This exercise finds the biaxial strain in the (001) plane giving TaNbN (Cm) an in-plane stress of 5.67 GPa, within 0.70 GPa. All runs are r2SCAN calculations in VASP. Only the settings -1.5, -0.75, +0.75 and +1.5 % are available for runs.

Starting at −0.75 % gives −3.42 GPa. The value so far is too low. Since more stretching needs more tensile stress, the next run uses +1.5 %. It gives 7.03 GPa.

Between −0.75 % and +1.5 % the target must be reached, so +0.75 % comes next. It gives 3.59 GPa. No available setting meets the target of 5.67 GPa. It lies between the results for the neighbouring settings +0.75 % and +1.5 %, but both miss the tolerance. The best of the two is +1.5 %, which gives 7.03 GPa. Linear interpolation places the target near +1.20 %.